In this exercise we ask at which strain along [001] under uniaxial stress the transverse strain of SnO (Pmn2_1) reaches 0.230 %, within 0.040 %. We answer the question with PBE+D3(BJ) calculations in the unnamed code. For this task, the runs have been set up at -2, -1, +1 and +2 % and at no other settings.

The first calculation, at -2 %, yields 0.437 %. Our current result is too high, and we know that a crystal that is stretched in one direction usually shrinks across it. This tells us which side of the range to search, and the next run, with +1 %, gives -0.220 %. A linear estimate from the last two runs puts the target at roughly -1.1 %. The nearest setting available is -1 %, which gives 0.218 %. This meets the target of 0.230 % within the tolerance, and the search is complete.